### Target density: a search among crystals that contain selenium

Among 13 crystals that contain selenium, we look for one whose density lies within 0.100 g/cm³ of 5.432 g/cm³. The calculations use the unnamed code at the r2SCAN level, one candidate at a time. The table below gives the known mean atomic mass of every candidate.

| candidate | structure | mean atomic mass (u) |
|---|---|---|
| Zn4HgTe2Se3 | R3m | 95 |
| MgZnSe2 | R-3m | 62 |
| Cs2TeSeO8 | I-4m2 | 50 |
| Mg2ZnCdSe4 | Pm | 68 |
| LaSe | rock salt | 109 |
| LiGa3As2Se2 | P-4m2 | 65 |
| Zn3CdSe4 | Pmm2 | 78 |
| Mg4BeSe5 | I-4 | 50 |
| InAgTeSe | P1 | 107 |
| MgSe | wurtzite | 52 |
| ZnBe3SeS3 | R3m | 33 |
| Hg4Te3Se | P-43m | 158 |
| Y2SeO2 | I4/mmm | 58 |

Earlier results for crystals that contain selenium show that those with a higher mean atomic mass mostly have a higher density, and this guides the choice of the next candidate.

1. We begin with LiGa3As2Se2, which gives 4.730 g/cm³.
2. As the value falls short of the target, a crystal with a higher mean atomic mass is chosen next. This is Zn3CdSe4, at 78 u, and the result is 5.371 g/cm³.

With this result inside the tolerance, the crystal sought has been found.